Which of 11 crystals with the Heusler structure has a volume per atom of 22.2 Å³, within 0.4 Å³? To find out, I calculated the volume per atom with CHGNet 0.3.0 in the chgnet package for one candidate after another. The table below gives the known mean atomic mass of every candidate.

| candidate | mean atomic mass (u) |
|---|---|
| MnNi2Sn | 72.76 |
| InFeCo2 | 72.13 |
| Y2CuAu | 109.58 |
| AlFeCo2 | 50.17 |
| Ca2AuAs | 88.01 |
| ZrGaCo2 | 69.70 |
| TiAl2Pt | 74.23 |
| ScInAg2 | 93.88 |
| LiGa2Pt | 85.37 |
| TiCo2Sn | 71.11 |
| MnAlRu2 | 71.02 |

For crystals with the Heusler structure, the earlier data suggest a pattern: the mean atomic mass and the volume per atom mostly rise together. So when I needed a larger volume per atom, I looked at candidates with a higher mean atomic mass. First I calculated LiGa2Pt and got 14.7 Å³. The value lies below the target, so I went on to Y2CuAu, whose mean atomic mass is higher (109.58 u). It gave 22.4 Å³. That matches the target of 22.2 Å³ within the tolerance, which makes this crystal the one sought. The search took two runs.